## Strain along [1-100] under uniaxial stress at which WMoSe2S2 (P-6m2) attains the wanted density

For WMoSe2S2 (P-6m2), the strain along [1-100] under uniaxial stress giving a density of 7.51 g/cm³ within 0.01 g/cm³ is located with PBE+D3(BJ) calculations in the unnamed plane-wave code. The settings available for runs are limited to -2, -1, 0, +1 and +2 %.

Starting at -1 %, the result is 7.54 g/cm³.

It is known that stretching a crystal usually lowers its density. With the current value too high, 0 % was therefore chosen next, and 7.49 g/cm³ was obtained.

No setting meets the target. The target of 7.51 g/cm³ lies between the results for the neighbouring settings -1 % and 0 %, but neither result is within the tolerance. The closest is 0 %, with 7.49 g/cm³. A straight-line interpolation between the two reaches the target at about -0.4 %.